The aim is to find the strain along [010] under uniaxial stress at which MnZnSb2O7 (C2) has a transverse strain of 0.193 %, within 0.050 %. The transverse strain is calculated with r2SCAN in VASP 6.6.1. The available settings are restricted to -1.6, -0.8, +0.8 and +1.6 %.

The first run, at +1.6 %, gives -0.502 %.
+0.8 % is chosen next because the value so far is too low and a crystal that is stretched in one direction usually shrinks across it. It gives -0.240 %.
By a linear estimate through the last two points, the target lies at about -0.52 %. The next run uses -0.8 % and yields 0.186 %.
This meets the target of 0.193 % within the tolerance, and the search is complete after three runs.